Finding the right net spin moment per atom among crystals of four elements

We look for a crystal with a net spin moment per atom of 0.20 μB, within 0.05 μB, among 13 crystals of four elements, calculating one candidate after another with PBEsol in VASP.

The density of states near the Fermi level of every candidate is known from earlier calculations and is listed here.

```
candidate   structure  DOS within 0.2 eV of the Fermi level (states/eV per atom)
MnFeCo2Ni4       C2/m                                                       1.06
La2FeP2Se       P-6m2                                                       0.64
ScMn2InO6       P-3m1                                                       0.14
MnFe2CuGe2       P3m1                                                       0.76
NiCu2SnS4         I-4                                                       0.71
MnFe2CoB2          Cm                                                       0.72
FeCoNiPd         P2/m                                                       0.92
YTiAl2O6          R32                                                       0.28
ScTi2BiO6          R3                                                       0.47
BaCaCr2O6      P4/mmm                                                       0.71
FeCoAuPd         Pmmm                                                       0.86
Nd2TiZnO6      P4/mmm                                                       1.58
Ba2CuMoSe6       I4/m                                                       0.46
```

Earlier results for crystals of four elements show that those with a higher density of states near the Fermi level mostly have a larger net spin moment per atom as well, which helps to guide the choice. Beginning with Ba2CuMoSe6, we obtain a net spin moment per atom of 0.13 μB. The last result is too low. Going to a higher density of states near the Fermi level means ScTi2BiO6, with 0.47 states/eV per atom, and its result is 0.19 μB. This is the crystal being sought, so the search ends here.